This search finds the biaxial strain in the (001) plane that gives Al2Ga3InN6 (Cm) a density of 5.33 g/cm³, within 0.01 g/cm³. Each run is a PBEsol calculation in VASP 6.6.1. Only the settings -1, 0, +1 and +2 % can be computed.

The first run, at 0 %, gives 5.48 g/cm³. The current value is too high, and stretching a crystal usually lowers its density. This points to +1 % as the next setting. It gives 5.40 g/cm³.

By a linear estimate the target lies at about +1.9 %. The run at +2 %, the nearest setting, gives 5.33 g/cm³. That result meets the target of 5.33 g/cm³ within the tolerance. The search stops after three runs.

The complete list of runs, in the sequence they were carried out, is given here.

```
strain (%)  density (g/cm³)
0                      5.48
1                      5.40
2                      5.33
```